### Matching a wanted surface energy within films with (110) faces that contain antimony

PBE calculations in VASP, one candidate at a time, seek a surface energy of 1.2 J/m² (within 0.1 J/m²) among 12 films with (110) faces that contain antimony.

Earlier calculations provide the mean nearest-neighbour distance of every candidate, listed below.

| candidate | crystal structure | film | mean nearest-neighbour distance (Å) |
|---|---|---|---|
| SnSb(110) | P4/mmm | 8.7 Å | 2.947 |
| FeSbO4(110) | I4_1md | 7.1 Å | 1.915 |
| Ga2Ni3Sb2(110) | C2/m | 10.9 Å | 2.415 |
| MgPtSb(110) | half-Heusler | 11.2 Å | 2.681 |
| AlSb(110) | zinc blende | 13.1 Å | 2.686 |
| BSb(110) | zinc blende | 7.5 Å | 2.244 |
| ZrCoSb(110) | half-Heusler | 10.8 Å | 2.550 |
| TaCoSb(110) | half-Heusler | 8.4 Å | 2.482 |
| AlNi2Sb(110) | Pmm2 | 9.6 Å | 2.437 |
| Ni3Sn2Sb2(110) | C2/m | 7.7 Å | 2.550 |
| AlInSbAs(110) | P222_1 | 8.8 Å | 2.586 |
| GaSb(110) | P4/mmm | 11.6 Å | 2.841 |

Among films with (110) faces that contain antimony, those with a larger mean nearest-neighbour distance have mostly had a lower surface energy in earlier results, and the choice of candidates follows this.

Starting with AlSb(110) gives 0.5 J/m². To bring the value up, BSb(110) with a smaller mean nearest-neighbour distance (2.244 Å) is calculated next: 1.2 J/m². BSb(110) gives 1.2 J/m², which meets the target of 1.2 J/m², after two runs.